**Selecting crystals that contain aluminium by elastic constant C13**

Calculations with LDA in VASP, done one candidate at a time, are used to find which of 10 crystals that contain aluminium has an elastic constant C13 of 69.20 GPa within 3.00 GPa.

Known values of the mean nearest-neighbour distance from earlier calculations are collected for all candidates here.

```
candidate	structure	mean nearest-neighbour distance (Å)
Al2InAs3	P3m1	2.466
Al2Cd	CdI2 type	2.846
Al2InAs3	I-4m2	2.475
Al2SbAs	P-4m2	2.519
Al2InSb3	I-4m2	2.681
Al2InP3	P3m1	2.377
Al3Sb2As	I-4m2	2.564
ScAlBi2O6	R3	2.004
V3Al3N8	P-6	1.767
AlCuO2	P6_3/mmc	1.849
```

Among crystals that contain aluminium, a larger mean nearest-neighbour distance has mostly gone with a lower elastic constant C13 in earlier results, and the search uses this to choose.

1. A first calculation, for V3Al3N8, yields 127.49 GPa.
2. Since the result exceeds the target, Al2InAs3 (I-4m2) follows, its mean nearest-neighbour distance being larger at 2.475 Å. The result is 54.09 GPa.
3. On a straight line through the previous two results, the target falls at a mean nearest-neighbour distance of about 2.329 Å. Next is Al2InP3 (2.377 Å), giving 46.01 GPa.
4. With Al2InP3, the result moves the wrong way, which shows that mean nearest-neighbour distance alone does not decide the outcome. Since the result falls short of the target, ScAlBi2O6 follows, its mean nearest-neighbour distance being smaller at 2.004 Å. The result is 71.24 GPa.

That value meets the target of 69.20 GPa, so this crystal is the one looked for.